The aim here is a volume per atom of 21.199 Å³ for Ca6SiSnO2 (P4/mmm), to within 0.080 Å³, by adjusting the biaxial strain in the (110) plane. Each trial is a calculation with PBEsol in VASP. It helps to keep in mind that the calculations cover just -2.4, -1.2, 0, +1.2 and +2.4 %, and nothing beyond these settings.

The first run, at 0 %, gives 21.053 Å³. With the current result too low, physics offers a clear hint: stretching a crystal usually gives it more volume. Following that hint, the search moves to +2.4 %, which gives 21.822 Å³.

Since the runs at 0 % and +2.4 % bracket the target, we try +1.2 %, which lies between them, and get 21.434 Å³. Two adjacent settings, 0 % and +1.2 %, produce results on opposite sides of 21.199 Å³, but both are too far from it to count. The search therefore finds no suitable setting. The closest result belongs to 0 %, at 21.053 Å³, and linear interpolation between the two puts the target near +0.5 %.